## What biaxial strain in the (111) plane gives Rb3NaMg4F12 (Im-3m) the minimum direct gap we are after

Calculations with PBE, run in VASP, are used to find the biaxial strain in the (111) plane that brings the minimum direct gap of Rb3NaMg4F12 (Im-3m) to 6.45 eV, allowing 0.02 eV either way. Only certain settings are open to the calculations here, namely 0, +0.75, +1.5 and +2.25 %.

Starting at 0 %, we obtain 6.64 eV.

The search began at an extreme setting, and the result came out too high. That leaves settings on one side only. Trying +1.5 % next gives 6.50 eV.

A straight line through the last two runs reaches the target at about +2.04 %. The nearest available setting is +2.25 %, which gives 6.42 eV.

The search ends without a match. The target of 6.45 eV lies between the results for +1.5 % and +2.25 %, which are neighbouring settings, but neither comes within the tolerance. The closer of the two is +2.25 %, at 6.42 eV, and a straight line between the two results would reach the target at about +1.97 %.